This section records a search among 10 crystals that contain lutetium for one with a Debye temperature of 327.56 K, with a tolerance of 10.00 K. Candidates are calculated one after another with PBEsol using the unnamed plane-wave code. The table below gives the volume per atom of each candidate, taken from earlier calculations.

| candidate | structure | volume per atom (Å³) |
|---|---|---|
| LuBi2ClO4 | P4/mmm | 16.049 |
| Lu2Mn2O7 | Fd-3m | 10.561 |
| LaLuSe3 | Pnma | 26.378 |
| Lu2SO2 | Ima2 | 16.026 |
| Ba3Lu2O6 | I4/mmm | 17.563 |
| LuH2 | fluorite | 10.156 |
| LiLuRhSb | F-43m | 17.032 |
| LuNi2 | cubic Laves | 14.078 |
| LuSc2AlO6 | P-6m2 | 11.841 |
| Lu2C | R-3m | 19.929 |

The choice is guided by earlier results for crystals that contain lutetium: within that group, those with a larger volume per atom mostly show a lower Debye temperature.

First, Ba3Lu2O6 is calculated, giving a Debye temperature of 302.47 K.

The result is below the target, which points to a crystal with a smaller volume per atom. LuBi2ClO4, whose volume per atom is 16.049 Å³, gives 284.33 K.

The value for LuBi2ClO4 departs from the target, contrary to expectation from its volume per atom. Other factors play a part, and the search proceeds. Since the result falls short of the target, LuNi2 is chosen next for its smaller volume per atom of 14.078 Å³. Its value is 322.07 K.

The search therefore ends here, after three runs, with this crystal as the answer.